NbCoTe2 (single layer): determination of the biaxial strain in its plane that yields a specified film height

For NbCoTe2 (single layer), the biaxial strain in its plane was sought at which the film height equals 4.666 Å to within 0.010 Å, using MACE with MACE-MPA-0. Of all conceivable settings, runs are possible only at -2, -1, 0, +1 and +2 %.

The first run, at -2 %, gave 4.826 Å. A value that was too high was obtained with the first run, which used an extreme setting. Settings on one side only are left to be tried. -1 % was run next and yielded 4.776 Å. Joining the last two results by a straight line puts the target at roughly +1.2 %. At +1 %, the nearest available setting, the result was 4.671 Å. With this result inside the tolerance, the search was concluded after three runs.